Search for a given density among crystals of space group I-42d that contain arsenic

The question addressed here is which of 11 crystals of space group I-42d that contain arsenic has a density of 4.0 g/cm³, within 0.1 g/cm³. The density is calculated for one candidate at a time with MACE-MPA-0 in MACE. For all candidates, the mean atomic mass is available beforehand and appears in the table that follows.

\begin{tabular}{lr}
\hline
candidate & mean atomic mass (u) \\
\hline
In2AsP & 84 \\
MgGeAs2 & 62 \\
MgSiAs2 & 51 \\
CdSiAs2 & 73 \\
Y2AsPO8 & 34 \\
ZnSnAs2 & 83 \\
GaInAs2 & 84 \\
CdGeAs2 & 84 \\
MgSnAs2 & 73 \\
CuSnAs2 & 83 \\
CdSnAs2 & 95 \\
\hline
\end{tabular}

The choice of candidates rests on earlier findings for crystals of space group I-42d that contain arsenic, according to which their mean atomic masses and densities mostly increase together.

The first calculation concerns MgSnAs2 and yields a density of 4.3 g/cm³. This result is too high, so a crystal with a lower mean atomic mass is taken next: MgGeAs2, whose mean atomic mass is 62 u. It gives 4.0 g/cm³. This crystal is therefore the one sought, and the search concludes.